Search over the share of Ge replaced by Si for a target lattice parameter a of Ge (diamond)

The share of Ge replaced by Si at which the lattice parameter a of Ge (diamond) reaches 5.507 Å, within 0.010 Å, is sought by calculations with PBE in GPAW 26.7.0. No settings other than 0, 37.5, 50, 87.5 and 100 % were considered in the runs.

A first run at 0 % gives 5.770 Å. A value that is too high was obtained in the first run, which used the extreme setting. Only one side is therefore left, and 50 % is run next, giving 5.612 Å.

A linear estimate from the last two runs places the target at about 83 %, so the nearest available setting, 87.5 %, is used. It gives 5.508 Å. This result lies within the tolerance, so no further runs are made.